Searching crystals of space group P4/mmm for a chosen bulk modulus

The goal was to find, among 10 crystals of space group P4/mmm, a crystal with a bulk modulus of 51.60 GPa, give or take 3.00 GPa. Candidates were calculated one by one with WC in SIESTA 5.4.2.

Previous calculations supplied the starting point, namely the mean nearest-neighbour distance of each candidate, listed here.

| candidate | mean nearest-neighbour distance (Å) |
|---|---|
| Na2HgSI | 2.85 |
| SrCaPI | 3.06 |
| CaCuO2 | 2.06 |
| CaCuS2 | 2.45 |
| CaCuSe2 | 2.58 |
| SrCaAsBr | 3.03 |
| NaAuCl2 | 2.73 |
| BaCa2PbSe | 3.03 |
| Mg3BN3 | 1.78 |
| LaSn2Pb | 3.40 |

For crystals of space group P4/mmm, earlier results suggested that a larger mean nearest-neighbour distance usually meant a lower bulk modulus, so the search followed that lead.

The calculation for SrCaPI, the first candidate, gave 40.61 GPa.

Too low, and the search moved to a smaller mean nearest-neighbour distance, choosing Na2HgSI (2.85 Å), which gave 23.10 GPa.

The result for Na2HgSI moved away from the target, against the rule of thumb, so the mean nearest-neighbour distance was not all that counted. The search went on. Since the value was below the target, CaCuS2 was tried next, with a smaller mean nearest-neighbour distance of 2.45 Å. The result was 70.83 GPa.

According to a linear estimate, the target corresponded to a mean nearest-neighbour distance of about 2.61 Å. The best match left was CaCuSe2, at 2.58 Å, giving 58.88 GPa.

A linear estimate from the last two results pointed to a mean nearest-neighbour distance of roughly 2.66 Å. The closest candidate left was NaAuCl2 (2.73 Å), which gave 50.52 GPa.

The match was close enough to 51.60 GPa, and the search among the crystals ended with this one.